Our target is a mean nearest-neighbour distance of 2.523 Å for AlGaCu6 (Pmm2), within 0.004 Å. We vary the pressure and calculate each setting with PBE in SIESTA. The answer has to come from a fixed set of settings, because runs are possible only at 0, 5, 10 and 15 GPa.

A first calculation at 0 GPa gives 2.598 Å. So far the result is too high. We know that pressure usually brings the atoms closer together. This points us to 5 GPa, and the run there gives 2.567 Å. We fit a straight line to the last two runs and read off about 12.1 GPa. The run at 10 GPa, nearest to that, gives 2.544 Å. A linear estimate from the last two runs points to about 14.6 GPa. We run at 15 GPa, the closest setting we have, and get 2.524 Å. This result meets the target within the tolerance, and the search ends.